The target is a lattice parameter c of 5.0128 Å for LiGaO2 (Pna2_1), within 0.0060 Å. We calculate with PBEsol in VASP 6.6.1 to locate the share of Ga replaced by Al that gives it. Runs are available at 0, 25, 50, 75 and 100 % and at no other setting.

A first calculation at 50 % gives 4.9556 Å. The first value falls below the target, and a single run leaves the direction open. A run at 100 % gives 4.8894 Å. The linear estimate from the last two runs points to about 7 %, so we run at 0 %, the closest available setting. It yields 5.0163 Å. This falls inside the tolerance, and no further run is needed.